# Finding the pressure that gives Bi2SO2 (Pnnm) a chosen change in volume per atom

For Bi2SO2 (Pnnm) I look for the pressure at which the change in volume per atom comes to -5.6 %, within 0.6 %, using PBEsol calculations in the unnamed plane-wave code. My calculations are limited to the following settings: 4, 8, 12 and 16 GPa.

To start, I take 16 GPa and get -11.9 %. Since the first run sat at the edge of the range and fell short, I can only move in one direction. I take 12 GPa and obtain -9.7 %. From a straight line through the two latest points I estimate about 4.5 GPa. So I run at 4 GPa, the nearest setting available, and find -3.9 %. A linear estimate based on the last two runs points to about 6.3 GPa. At 8 GPa, the nearest available setting, the result is -7.0 %. No available setting works here. The target of -5.6 % falls between the results of the neighbours 4 GPa and 8 GPa, and neither is within the tolerance. The closest is 8 GPa at -7.0 %. Interpolating linearly, I would expect the target at roughly 6.2 GPa.